### Biaxial strain in the (0001) plane required for a target volume per atom in ZnCd2HgS4 (P3m1)

For ZnCd2HgS4 (P3m1), the biaxial strain in the (0001) plane is varied until the volume per atom is within 0.1 Å³ of 23.9 Å³. The runs use r2SCAN in VASP 6.6.1. Only the following settings can be computed: -1.6, -0.8, 0, +0.8 and +1.6 %.

Starting at 0 %, the result is 24.1 Å³.
The value so far is too high. Since stretching a crystal usually gives it more volume, the next setting is -1.6 %, which gives 23.6 Å³.
From a straight line through the two latest points, the target lies at about -0.64 %. At -0.8 %, the nearest setting, the result is 23.9 Å³.
This meets the target within the tolerance. The search ends after three runs.